### Finding the biaxial strain in the plane normal to [111] at which BeTe (zinc blende) reaches a target band gap

The task is to find the biaxial strain in the plane normal to [111] at which BeTe (zinc blende) has a band gap of 2.31 eV, to within 0.01 eV. Calculations with r2SCAN, performed in the unnamed code, provide the answer. Runs are available at -2.08, -1.67, -1.25, -0.83, -0.42 and 0 % and at no other settings.

We begin at 0 % and obtain 2.37 eV. An initial value above the target, obtained at the limit of the range, left settings on only one side to try. Next was -0.42 %: 2.34 eV. The last two runs suggest, by a linear estimate, a setting of about -0.84 %. The closest one available is -0.83 %, and it yields 2.31 eV. With this value the target of 2.31 eV is met within the tolerance, and the search is finished.